### A target band gap among crystals of space group P-62m

Which of 12 crystals of space group P-62m has a band gap of 1.25 eV, within 0.10 eV? We calculate the band gap for one candidate at a time, with r2SCAN+rVV10 in VASP 6.6.1. The table below shows the volume per atom for each candidate, taken from earlier calculations.

```
candidate    volume per atom (Å³)
GaB5N6                       9.52
Al2GaB3P3N3                 14.97
GaInN2                      16.92
Ga5BN6                      12.40
BSbN2                       12.12
ScRuGe                      16.08
ScBN2                       10.72
GaBN2                       11.23
Sc5GaN6                     13.01
YAlNi                       17.89
AlBN2                       11.07
InBN2                       12.20
```

For crystals of space group P-62m, earlier results link the two properties: when the volume per atom is larger, the band gap is mostly smaller. We choose candidates with this in mind.

ScRuGe goes first. It gives 0.00 eV. The value falls short. We choose Sc5GaN6, whose volume per atom of 13.01 Å³ is smaller. The calculation yields 1.17 eV. This crystal meets the target. No further calculation is needed.